Which of 12 crystals that contain zirconium has a volume per atom of 18.965 Å³, within 0.300 Å³? We answer this by calculating candidates one by one with PBE+D3(BJ) in GPAW.

The mean atomic mass of each candidate is already known and is listed below.

| candidate | structure | mean atomic mass (u) |
|---|---|---|
| ZrCl2 | R3m | 54.04 |
| ZrTi4Se10 | P-3m1 | 71.49 |
| ZrMoPBr | Pmm2 | 74.51 |
| ZrPtSe4 | P-3m1 | 100.36 |
| ZrTiSe2S2 | Pm | 60.19 |
| ZrSnO4 | P-3m1 | 45.66 |
| ZrSn3Se4S4 | P3m1 | 74.29 |
| Zr3V2Se8S2 | P3m1 | 71.43 |
| Sr2ZrGeO6 | Pmm2 | 43.51 |
| ZrNbSe4 | P-3m1 | 83.34 |
| ZrNCl | Pmmn | 46.89 |
| ZrW3Se8 | Pmm2 | 106.21 |

Since earlier results for crystals that contain zirconium show that a higher mean atomic mass mostly goes with a larger volume per atom, this trend serves as a guide in the search.

The first candidate is ZrCl2, and its volume per atom comes out as 20.904 Å³. Since the result is too high, we move to Sr2ZrGeO6, whose mean atomic mass of 43.51 u is lower. Its result is 12.814 Å³. Following a straight line through the previous two results leads to a mean atomic mass of about 51.52 u, so the next candidate is ZrNCl, at 46.89 u. It gives 19.425 Å³. This is too high, so we turn to a crystal with a lower mean atomic mass: ZrSnO4, with 45.66 u. It gives 13.815 Å³. Here the search comes to an end without success. According to the guiding rule and the values computed so far, the wanted crystal should have a mean atomic mass from 45.66 u to 46.89 u, but no untried candidate lies in that range. The nearest result was that of ZrNCl, 19.425 Å³.